The effective hole mass of HgTe (P3_221) should come to 0.76 mₑ, give or take 0.01 mₑ. We vary the biaxial strain in the (0001) plane and compute the effective hole mass with PBE in VASP. The available settings are -2, -1, 0, +1 and +2 %. No other settings can be run.

A first calculation at 0 % returns 0.67 mₑ. This is too low. One run does not show which way to go, so we try +1 %. It gives 0.71 mₑ. A linear estimate from the last two runs points to about +2.3 %. We run the nearest setting, +2 %, and get 0.76 mₑ. That is close enough to 0.76 mₑ. The search stops after three runs.